For ZnCd3Se3S (Pm), we look for the biaxial strain in the (001) plane at which the band gap equals 2.02 eV within a tolerance of 0.01 eV. The answer is found by running PBE0@PBE calculations in GPAW at several settings. The calculations start from crystal structures that had previously been relaxed with PBE. Because runs are possible only at 0, +0.8, +1.6 and +2.4 %, any setting outside this list lies beyond what the data set can address.

The first run, at 0 %, gives 2.24 eV. The search began at one end of the settings, where the result turned out too high. Only one direction was left open after that, and the following run, at +1.6 %, gave 2.10 eV.

A straight line through the last two runs reaches the target at about +2.51 %. The nearest available setting is +2.4 %, and the run there gives 2.02 eV. This meets the target of 2.02 eV within the tolerance, and the search stopped after three runs in total.